For 13 crystals that contain tungsten, a formation energy of −0.384 eV/atom is sought, within 0.050 eV/atom. One candidate at a time is calculated, using PBE in the unnamed plane-wave code.

The mean nearest-neighbour distance of each candidate is known from earlier calculations. The values are listed below.

```
candidate,mean nearest-neighbour distance (Å)
ZrWSi2 (Pmc2_1),2.546
HfWO4 (P-1),2.058
WSiGe (Pmmn),2.642
ReW3 (P2/m),2.732
TaNb3W4Mo4 (Cm),2.740
WSO6 (P4mm),1.609
NaWH3O (P-1),1.907
Zr2V2WMo (C2/m),2.784
Ta3Al2W3C4 (P-3m1),2.269
IrWO4 (P2_1/c),1.972
WMoN2 (P-3m1),2.183
TiWSi2Ge2 (Amm2),2.673
VWN2 (P6_3/mmc),2.103
```

Earlier results for crystals that contain tungsten show that those with a larger mean nearest-neighbour distance mostly have a higher formation energy. This is used to guide the choice.

First, WSiGe is calculated. The result is −0.116 eV/atom. The result is too high. A smaller mean nearest-neighbour distance is therefore sought. ZrWSi2 is chosen (2.546 Å), and it gives −0.360 eV/atom. The crystal sought has therefore been found.